Search among crystals of space group Immm for a chosen density

r2SCAN calculations in VASP 6.6.1 are used to find, among 14 crystals of space group Immm, one with a density of 5.38 g/cm³. A result within 0.20 g/cm³ counts as a match. Candidates are calculated one by one.

The mean atomic mass of each candidate is already known and listed below.

```
candidate   mean atomic mass (u)
Co3Ni2Si10                 38.34
Hf2TeN2                   102.52
WMo3Si8                    58.03
TiNb3O8                    37.88
Ca2MgS3                    33.44
RbO                        50.73
AlIn2N3                    49.77
MgZn3Cl8                   42.00
Hf2SN2                     83.41
Cs3HF2                     72.96
Y2Al3N5                    32.88
Hf2SeN2                    92.79
Mg3Zn2O5                   28.37
TaNb2Al9                   50.80
```

For crystals of space group Immm, the mean atomic mass and the density mostly rise together. Earlier results show this. The choice of the next candidate follows it.

Starting with WMo3Si8 gives 7.19 g/cm³. The result is above the target. The next candidate should have a lower mean atomic mass. TiNb3O8, at 37.88 u, gives 5.49 g/cm³. That is close enough to 5.38 g/cm³. This crystal is the one looked for.